Al2GaAs2P (Cm): vary share of As replaced by Sb until the mean nearest-neighbour distance is 2.45 Å (tolerance 0.01 Å). Calculated with MACE-MPA-0+D3(BJ) using MACE 0.3.16. Runs are available only at 0, 25, 50, 75 and 100 %.

Start at 0 %. Result: 2.39 Å. Result of the first run is below the target. That run already sat at the limit of the range, so the search can only move one way. 25 % gives 2.40 Å. The last step helped but did not reach the target, so 50 % is next. It gives 2.42 Å. Right direction, not far enough. Next at 75 %: 2.43 Å. Still short of the target. Further on at 100 % gives 2.45 Å. That meets the tolerance. No further runs needed.